A search over strain along [1-100] under uniaxial stress for the wanted mean nearest-neighbour distance of Co5Pd (P-3m1)

The goal is a mean nearest-neighbour distance of 2.4957 Å for Co5Pd (P-3m1), within 0.0005 Å. We look for the strain along [1-100] under uniaxial stress that gives it. The runs use EAM in LAMMPS. Nothing between the listed points is computed. The available settings are -2.4, -1.6, -0.8 and 0 %.

First try: 0 %. That gives 2.5066 Å. The value came out too high. What we know is that stretching a crystal usually moves its atoms apart. So −1.6 % is the sensible next step. It gives 2.4998 Å. Use the last two points for a linear estimate. That gives about −2.56 %. The available setting nearest to it is −2.4 %, with 2.4960 Å. This is close enough to 2.4957 Å. We are done, after three runs.